Using r2SCAN in VASP, we look for the share of Zn replaced by Cd at which MgZn2O3 (Cm) has a lattice parameter c of 7.648 Å, give or take 0.030 Å. The available settings are 0, 25, 50, 75 and 100 %. Calculations at any other setting cannot be requested.

The first run, at 75 %, gives 8.011 Å. The result lies above the target. A second run at 25 % is needed to find the direction, and it gives 7.794 Å. We moved in the right direction but are not there yet. Going further, to 0 %, gives 7.642 Å. The result is within the tolerance, which ends the search. From interpolation between the runs, the setting for exactly 7.648 Å is about 1.0 %.